# Picking one of the crystals that contain silicon by its effective hole mass

This section searches 10 crystals that contain silicon for one with an effective hole mass of 2.5 mₑ. A deviation of 0.1 mₑ is allowed. Each candidate is calculated separately with PBE in SIESTA. These calculations start from structures that had already been relaxed with PBEsol. The table below lists the minimum direct gap of each candidate. These values come from earlier calculations.

```
candidate      structure  minimum direct gap (eV)
LuYSi2O7              C2                     4.91
MgCdCu4Si2Se8         Pm                     0.76
ZrHfSiGeO8          Imm2                     1.36
ZnSiO3              Imm2                     2.69
YTaSi2O8           I-4m2                     3.59
HfSiO4              P2_1                     2.76
HfSi4GeN8             Pm                     2.87
Si2P2S            Cmc2_1                     1.45
Si3SnO8             C2/m                     3.21
ScInSi2O7             C2                     3.65
```

Among crystals that contain silicon, a larger minimum direct gap mostly goes with a larger effective hole mass. This is known from earlier results. It helps us choose the next candidate.

The first crystal to be calculated is HfSiO4. It gives 1.7 mₑ. This result is too low. So the next candidate should have a larger minimum direct gap. I chose ScInSi2O7, with a minimum direct gap of 3.65 eV. It gives 2.5 mₑ. The target of 2.5 mₑ is met within the tolerance. The search over crystals took two runs.